The aim here is to find the pressure at which LaGa2BiO6 (P4/mmm) has a density of 8.34 g/cm³, give or take 0.02 g/cm³. Each run uses SevenNet-l3i5 in SevenNet. The available settings are limited to 0, 2.5, 5 and 10 GPa.

The first run, at 10 GPa, gives 8.53 g/cm³. 2.5 GPa comes next, because the value is too high and pressure raises the density. This run gives 8.23 g/cm³.

The last two runs, joined by a straight line, suggest about 5.2 GPa. At 5 GPa, the nearest setting on offer, the result is 8.34 g/cm³. Close enough to 8.34 g/cm³, so no further runs are needed.